### Finding a crystal with a set formation energy among crystals of four elements

Using PBE in VASP 6.6.1, calculate the formation energy of 11 crystals of four elements one by one until one comes to −0.64 eV/atom within 0.07 eV/atom.

Previously calculated mean nearest-neighbour distance per candidate:

```
candidate    structure  mean nearest-neighbour distance (Å)
ZrHfCo6B          P4mm                               2.2313
VWCO               R3m                               2.0740
NiCuAuSn        Pmn2_1                               2.6984
ScAl3Ga2N6          Cm                               1.9321
KLaCrO4           I4mm                               2.0957
Ti3Al3RhRu5       P4mm                               2.6091
BiSbAs2O10         P-1                               1.8010
Nb2AlCoS2           Pm                               2.3463
TaNb4C2N3        P-6m2                               2.2294
LuNbN2F2         P-4m2                               2.0655
Ta2VMoSi8       P4/mmm                               2.6062
```

Past results for crystals of four elements: where the mean nearest-neighbour distance is larger, the formation energy is mostly higher too. Choosing candidates on that basis.

For KLaCrO4, taken first, the calculated formation energy is −2.38 eV/atom. The value is too low, so the next pick has a larger mean nearest-neighbour distance. NiCuAuSn, with 2.6984 Å, gives −0.07 eV/atom. Linear estimate from the last two results: target near a mean nearest-neighbour distance of 2.5497 Å. Closest remaining candidate is Ta2VMoSi8 (2.6062 Å). Result: −0.42 eV/atom. Too high, so next a crystal with a smaller mean nearest-neighbour distance: Nb2AlCoS2 (mean nearest-neighbour distance 2.3463 Å), which gives −0.64 eV/atom. This crystal meets the target of −0.64 eV/atom. Search ended after four runs.